The question was at which strain along [001] under uniaxial stress the volume per atom of AlGaIn2Sb4 (P-4m2) comes to 33.077 Å³, within 0.010 Å³. I answered it by calculations with MACE-MPA-0 in MACE 0.3.16. Only the settings 0, +1, +2 and +3 % can be run, and no values in between.

The calculation at +1 %, the first of the series, gave 32.907 Å³. With the result too low, I relied on the fact that stretching a crystal usually gives it more volume. That points towards +3 %, which gave 33.071 Å³. With 33.071 Å³ at +3 %, the target of 33.077 Å³ is met, after two runs.